The aim of this search is to find the biaxial strain in the (100) plane at which the mean nearest-neighbour distance of ScAl2Ga2InN6 (Cm) reaches 1.962 Å, within 0.001 Å. The question is answered with MACE-MPA-0 calculations in MACE. The calculations are possible at the settings -0.5, 0, +0.5 and +1 % and at no others.

As a starting point, a run at 0 % yields 1.959 Å. So far the value is too low. Since stretching a crystal usually moves its atoms apart, the next setting should lie on the side that corrects this, and +1 % was chosen. It gave 1.965 Å. Drawing a straight line through the last two runs places the target near +0.50 %. The closest setting that can be used is +0.5 %, and there the result is 1.962 Å. This is within the tolerance, and the search ends here after three runs.